# Protocol: the strain along [001] under uniaxial stress needed for a target volume per atom of WMo3 (Pmma)

Aim: the strain along [001] under uniaxial stress that brings the volume per atom of WMo3 (Pmma) to 15.569 Å³, within 0.010 Å³. Method: PBEsol in GPAW 26.7.0. The protocol allows runs at 0, +1.2, +2.4 and +3.6 % and at no other settings.

At 0 %, the first calculation yields 15.418 Å³. So far the value is too low. It is known that stretching a crystal usually gives it more volume. I therefore choose +2.4 % as the next setting and obtain 15.573 Å³. This is close enough to 15.569 Å³, so no further run is needed. Interpolating the results, exactly 15.569 Å³ corresponds to about +2.34 %.